Minimum direct gap among crystals of space group R3m

We looked for a crystal among 14 crystals of space group R3m whose minimum direct gap is 1.855 eV, with a tolerance of 0.100 eV. Each candidate was calculated in turn with PBE in CP2K 2026.2. We start from the volumes per atom of the candidates, which were calculated before:

| candidate | volume per atom (Å³) |
|---|---|
| CaTiO3 | 11.962 |
| HfSnPb2O6 | 14.457 |
| Al4SbAsP2 | 23.746 |
| VGaC2 | 12.234 |
| LuAlO3 | 11.625 |
| TiGe2SnO6 | 13.512 |
| Zn5Se2S3 | 21.665 |
| Al4In3As3P4 | 24.441 |
| ZrAlIn2BO6 | 15.287 |
| YGaN2 | 15.266 |
| LaYCO | 17.404 |
| GaAlN2 | 11.271 |
| CdPbSeS | 25.315 |
| BaPbSO | 25.456 |

To pick candidates, we used a trend from earlier results for crystals of space group R3m. There, a larger volume per atom mostly comes with a smaller minimum direct gap. We started with Al4SbAsP2, which gives 0.558 eV. That falls short of the target. Moving to a smaller volume per atom, we tried LaYCO at 17.404 Å³, which gives 0.237 eV. This goes against the rule of thumb: LaYCO takes us further from the target. Clearly the volume per atom does not decide everything, so we continued. Since the value falls short of the target, a candidate with a smaller volume per atom is chosen, namely GaAlN2 (11.271 Å³). The calculation yields 2.506 eV. Following a straight line through the last two points, the target should be at a volume per atom of roughly 13.031 Å³. TiGe2SnO6 (13.512 Å³) is the closest remaining candidate, and it gives 1.905 eV. So this is the crystal we were looking for.